## A search among crystals of the CdI2 type for a given maximum zone-centre phonon frequency without LO shift

This search covers 14 crystals of the CdI2 type. We seek a maximum zone-centre phonon frequency without LO shift of 706.60 cm⁻¹ within 20.00 cm⁻¹. Each candidate is calculated in turn with PBEsol in VASP. The volume per atom of the candidates, from earlier calculations, is listed below.

```
candidate  volume per atom (Å³)
Al2Ga                      16.5
Ga2Cu                      14.7
Ti2N                       12.1
Al2Cu                      14.4
In2Cu                      20.1
ZnAl2                      15.6
V2C                        10.6
Ta2Nb                      17.6
Cu2Ru                      12.2
Al2Re                      14.3
LiCu2                      11.8
Ag2F                       14.3
In2Au                      22.5
Cu2Au                      13.6
```

For crystals of the CdI2 type, volume per atom and maximum zone-centre phonon frequency without LO shift mostly move in opposite directions in earlier results. A larger volume per atom therefore suggests a lower maximum zone-centre phonon frequency without LO shift.

The search begins with Ti2N, which gives 592.07 cm⁻¹. Since the value is too low, we try V2C. Its volume per atom of 10.6 Å³ is smaller. The result is 702.60 cm⁻¹. The tolerance is met. The search is complete after two runs.